The task in this exercise is to find the shear strain between [100] and [010] that brings the mean nearest-neighbour distance of W2MoO9 (Cmmm) to 1.913 Å, to within 0.001 Å, using PW91 as implemented in SIESTA. Calculations are available only at the following settings: 0, +0.75, +1.5 and +2.25 %.

Starting at +2.25 %, the calculation yields 1.906 Å. Since the opening run sat at an end of the available settings and fell short of the target, the search can move in one direction only. The next candidate is +0.75 %, which yields 1.913 Å. With this result inside the tolerance, the search ends after two runs.